The runs below search 11 tantalum-doped crystals that contain tungsten for one whose change in volume per atom is 0.65 %, allowing 0.03 % either way. Each run covers one candidate and uses PET-OMAD-S in UPET. The table below lists the distance to the site's neighbours of each candidate, taken from earlier calculations.

| candidate | crystal structure | defect | mean distance to neighbours (Å) |
|---|---|---|---|
| WO3 | P4/nmm | Ta-doped, cell of 32 atoms | 1.93 |
| Pt2W | Immm | Ta-doped, cell of 27 atoms | 2.78 |
| Ti3Al2W3C4 | P-3m1 | Ta-doped, cell of 48 atoms | 2.12 |
| TiWCS | P-6m2 | Ta-doped, cell of 32 atoms | 2.17 |
| IrWO5 | Amm2 | Ta-doped, cell of 28 atoms | 1.98 |
| WMoSi4 | P2 | Ta-doped, cell of 36 atoms | 2.63 |
| WMoO6 | P4/nmm | Ta-doped, cell of 32 atoms | 1.93 |
| ReW2O9 | Cmmm | Ta-doped, cell of 24 atoms | 1.96 |
| Al12W | Im-3 | Ta-doped, cell of 52 atoms | 2.74 |
| WC | WC type | Ta-doped, cell of 36 atoms | 2.22 |
| Rh3W | P6_3/mmc | Ta-doped, cell of 24 atoms | 2.72 |

Among tantalum-doped crystals that contain tungsten, earlier results suggest that the change in volume per atom mostly falls as the distance to the site's neighbours rises. The search uses this to choose the next candidate. For the first candidate, Ta-doped TiWCS, the calculation gives 0.29 %. To bring the result up, the search picks a crystal with a smaller distance to the site's neighbours: Ta-doped WO3 (1.93 Å). It gives 0.95 %. Drawing a straight line through the last two points gives a distance to the site's neighbours of roughly 2.04 Å for the target, and the nearest remaining candidate, Ta-doped IrWO5 (1.98 Å), yields 0.65 %. The search stops here, since this crystal is the one that was looked for.